Finding the isotropic strain that gives CsPbCl3 (cubic perovskite) a chosen energy above the undeformed crystal

For CsPbCl3 (cubic perovskite), the question is which isotropic strain gives an energy above the undeformed crystal of 2.7 meV/atom within 0.9 meV/atom. It is answered with PBE calculations, run in the unnamed code. Only the settings +0.6, +1.2, +1.8, +2.4 and +3 % are available for runs.

The search starts at +1.8 %, with a result of 7.0 meV/atom.

It is known that the energy rises as the crystal is deformed further. As the value obtained so far is too high, the search moves to +1.2 %, and the result there is 3.2 meV/atom. Since this falls within the tolerance, the search is complete after two runs.